**Tuning the mean nearest-neighbour distance of Cu2ZnSnS4 (I-4) by biaxial strain in the (001) plane**

To determine the biaxial strain in the (001) plane that gives Cu2ZnSnS4 (I-4) a mean nearest-neighbour distance of 2.3012 Å (within 0.0009 Å), I performed calculations with PBEsol in GPAW 26.7.0. The available data are limited to the settings -1.6, -0.8, 0, +0.8 and +1.6 %.

I started the search at -1.6 %, where the value comes out as 2.2973 Å. The value so far is too low. Since stretching a crystal usually moves its atoms apart, I move to -0.8 %, which gives 2.3017 Å. With this result inside the tolerance, no further runs are needed. The search took two runs.